Calculations with PET-OMat-S in UPET 0.3.1 were used to find the biaxial strain in the (110) plane at which HfCoSi (half-Heusler) has a mean nearest-neighbour distance of 2.455 Å, within 0.004 Å. Runs can only be carried out at the following settings: -2.25, -1.5, -0.75 and 0 %.

The search was started at 0 %, where 2.504 Å was obtained. Because the result so far was too high and stretching a crystal usually moves its atoms apart, −1.5 % was chosen next. It gave 2.466 Å.

The last two runs, joined by a straight line, reach the target at about −1.93 %. The run at −2.25 %, the nearest available setting, gave 2.448 Å. The search ended without a suitable setting. The results for −2.25 % and −1.5 %, which are neighbours among the available settings, enclose the target of 2.455 Å, yet both lie outside the tolerance. −2.25 % comes closest, at 2.448 Å, and linear interpolation between the two gives about −1.96 % for the target.